### Screening crystals that contain copper for a given maximum atomic spin moment

Candidates: 15 crystals that contain copper. Wanted: a maximum atomic spin moment of 1.7 μB, allowing 0.1 μB. Each is calculated in turn with PBE in VASP. From previous calculations, the mean nearest-neighbour distance of each candidate is as follows.

| candidate | mean nearest-neighbour distance (Å) |
|---|---|
| FeCuPt2O4 (C2/m) | 1.9461 |
| CoCu2SnS4 (I-42m) | 2.3034 |
| CdCuW2O8 (P2) | 1.9002 |
| HfFeCu6Sb4 (I4mm) | 2.6691 |
| FeCu2Sn (Amm2) | 2.6125 |
| CoNiCu2 (Pmm2) | 2.4847 |
| Fe5CuPt2 (Cmmm) | 2.6033 |
| MnAlCoCu (P4mm) | 2.5158 |
| Pr2CuO4 (I4/mmm) | 2.1892 |
| GaInCu2O5 (P6_3/mmc) | 1.9892 |
| V2CuAuTe4 (P-6m2) | 2.5834 |
| Ni2CuIr (I4/mmm) | 2.5576 |
| Ni2CuTeO6 (R3) | 2.0016 |
| BaSrCuWO6 (I-4) | 2.1054 |
| Ti2Al2Cu3Ag (Pm) | 2.5529 |

For crystals that contain copper, a larger mean nearest-neighbour distance has mostly gone with a larger maximum atomic spin moment in earlier results. This guides the choice here.

1. First candidate: Fe5CuPt2, maximum atomic spin moment 2.8 μB.
2. Too high, so next a crystal with a smaller mean nearest-neighbour distance: CoCu2SnS4 (mean nearest-neighbour distance 2.3034 Å), which gives 2.1 μB.
3. A straight line through the last two results puts the target at a mean nearest-neighbour distance of about 2.1320 Å. Nearest of those left is BaSrCuWO6, at 2.1054 Å, and it gives 0.6 μB.
4. Linear estimate from the last two results: target near a mean nearest-neighbour distance of 2.2506 Å. Closest remaining candidate is Pr2CuO4 (2.1892 Å). Result: 1.7 μB.

This is the crystal sought (target 1.7 μB). Search stopped after four runs.